# Finding the share of Ir replaced by Rh that gives Co3Ir (P-6m2) the wanted density

Using UPET with PET-OMat-S, I looked for the share of Ir replaced by Rh at which the density of Co3Ir (P-6m2) came to 11.390 g/cm³, allowing a deviation of 0.200 g/cm³. I was limited to runs at 0, 33.3, 66.7 and 100 %, so no intermediate settings were tried.

The starting point was 0 %, and the run there gave 12.684 g/cm³. The result from the first run, made at an end setting, was too high. Because no setting existed past that end, the search could only continue in one direction, and 66.7 % gave 10.786 g/cm³. A linear estimate from the previous two points gave about 45 %. I ran the nearest available setting, 33.3 %, which gave 11.744 g/cm³. In the end there was no suitable setting. The target of 11.390 g/cm³ fell between the results of 33.3 % and 66.7 %, adjacent settings whose values both lay outside the tolerance. The nearer one was 33.3 %, with 11.744 g/cm³, and a linear estimate placed the target near 46 %.